Among 13 point defects in crystals that contain gallium, I searched for a change in volume per atom of 0.59 % within 0.10 %, running PBE+D3(BJ) in VASP for one candidate at a time.

Known distances to the site's neighbours from earlier calculations, per candidate:

```
candidate,crystal structure,defect,mean distance to neighbours (Å)
Ga3InTe2Se2,P3m1,16.7% Si,2.61
Ga2In2TeSe3,P3m1,12.5% Ge,2.63
Ga8Se5S3,P3m1,12.5% Si,2.40
Ga3InSe2S2,P3m1,8.33% Ge,2.59
Ga3InTe4,P3m1,"As-doped, cell of 32 atoms",2.60
GaTlSeS,P3m1,"I-doped, cell of 32 atoms",2.81
Ga2TeSe,Cm,"I-doped, cell of 36 atoms",2.84
GaIn3Se3S,P3m1,"Hg-doped, −1.6% biaxial strain in the (0001) plane, cell of 32 atoms",2.69
Ga3InS4,P3m1,"Si-doped, cell of 32 atoms",2.27
Ga4Te3Se,P3m1,"Br-doped, cell of 32 atoms",2.70
Ga4Se3S,P3m1,"N-doped, cell of 32 atoms",1.96
Ga4In2Se3S3,Cm,8.33% Si,2.34
GaSbTeSe2,R3m,"Bi-doped, cell of 35 atoms",3.00
```

The choice is guided by earlier results for point defects in crystals that contain gallium, where a larger distance to the site's neighbours mostly came with a larger change in volume per atom.

The first run, for Ga4In2Se3S3 with 8.33% Si, gives -0.14 %. That is below target. Next is Ga8Se5S3 with 12.5% Si, with a larger distance to the site's neighbours of 2.40 Å. Result: -0.97 %. The rule of thumb fails for Ga8Se5S3 with 12.5% Si: its result is further from the target, so distance to the site's neighbours is not all that counts. Since the value is too low, a larger distance to the site's neighbours is needed. Br-doped Ga4Te3Se, with 2.70 Å, gives -0.62 %. Below target, so the next candidate has a larger distance to the site's neighbours: I-doped Ga2TeSe at 2.84 Å. It gives 0.21 %. Too low, so next a crystal with a larger distance to the site's neighbours: Bi-doped GaSbTeSe2 (3.00 Å), which gives 0.58 %. This crystal meets the target within the tolerance. Total: five runs.